We seek a crystal with a band gap of 1.160 eV, within 0.100 eV, among 15 crystals that contain aluminium. Each candidate is calculated in turn with WC, using SIESTA 5.4.2. All calculations start from structures that had been relaxed with PBEsol. The candidates and their known mean atomic masses are listed below.

| candidate | structure | mean atomic mass (u) |
|---|---|---|
| YSc2AlN4 | Fmmm | 33 |
| MnAl4Co2Ni | Pmmm | 42 |
| Al4AsP3 | P-43m | 34 |
| TaAlO4 | P-4m2 | 45 |
| Al3GaO6 | R-3 | 25 |
| Al3Ag | I4/mmm | 47 |
| AlAg | WC type | 67 |
| AlBN2 | P-4m2 | 16 |
| AlWAsC | P3m1 | 74 |
| AlCdAuO4 | R3m | 57 |
| LaScAl2O6 | P-3m1 | 33 |
| SrHfAl2O6 | I-42m | 42 |
| Y3AlN4 | I4/mmm | 44 |
| AlGa2Sb2As | Imm2 | 81 |
| Al2Ga3Bi2N3 | R3m | 72 |

Earlier results for crystals that contain aluminium show that the mean atomic mass and the band gap mostly move in opposite directions. This trend guides the choice of candidates.

For the first candidate, LaScAl2O6, the band gap is 3.540 eV.

Since the result is too high, a candidate with a higher mean atomic mass is chosen. AlCdAuO4 has a mean atomic mass of 57 u and gives 0.000 eV.

A linear estimate based on the two most recent results suggests a mean atomic mass of about 49 u. The nearest remaining crystal is Al3Ag, whose mean atomic mass is 47 u. It gives 0.000 eV.

Since the result is too low, a candidate with a lower mean atomic mass is chosen. Al4AsP3 has a mean atomic mass of 34 u and gives 1.117 eV.

It meets the target of 1.160 eV within the tolerance. The search ends after four runs.